For Si3GeO8 (C2/m), we seek the share of Si replaced by Hf giving a lattice parameter b of 6.195 Å, with a tolerance of 0.040 Å, from PBEsol calculations carried out in Quantum ESPRESSO. Calculations are available only at 0, 33.3, 66.7 and 100 %.

We begin at 33.3 %, which gives 5.816 Å. A single run leaves the direction open, and the value is below the target. We therefore calculate at 100 % as well and obtain 6.274 Å. The target lies between the results at 33.3 % and 100 %, so the next run is at 66.7 %, which lies between them. It gives 6.084 Å. The target of 6.195 Å lies between the results for 66.7 % and 100 %, which are neighbouring settings, but neither is within the tolerance. The closer one is 100 %, with 6.274 Å. Linear interpolation between the two reaches the target at about 86 %.

All runs are collected in the table below, in the order of execution.

```
share replaced (%)	b (Å)
33.3	5.816
100	6.274
66.7	6.084
```